### Which pressure brings the band gap of AlIn2As2P (Cm) to its target value

For AlIn2As2P (Cm) we set out to find the pressure at which its band gap reaches 0.93 eV, within 0.02 eV, by calculation with PBE in CP2K. The structures used here were relaxed beforehand with LDA. The calculations could only be carried out at 0, 1.5, 3 and 4.5 GPa, so the answer has to be read from these settings.

A first run at 4.5 GPa yielded 1.15 eV.
Since the first result was too high and had come from a setting at the edge of the range, every remaining candidate lay on a single side of it. The search moved to 1.5 GPa, and this run gave 0.93 eV.
The run at 1.5 GPa gave 0.93 eV, which satisfies the target of 0.93 eV. In total the search took two runs.